## Search over biaxial strain in the (0001) plane for a wanted volume per atom of AlGaInAs3 (P3m1)

The question was which biaxial strain in the (0001) plane gave AlGaInAs3 (P3m1) a volume per atom of 25.0 Å³, within 0.1 Å³. It was answered with calculations using MACE-MPA-0 in MACE 0.3.16. Runs were possible only at the following settings: -4.5, -3, -1.5 and 0 %.

Starting at 0 %, the calculated value was 25.6 Å³. At this point the result was too high. It is known that stretching a crystal usually gives it more volume. The search therefore moved to −1.5 %, which gave 25.0 Å³. This value was accepted as within the tolerance, which ended the search.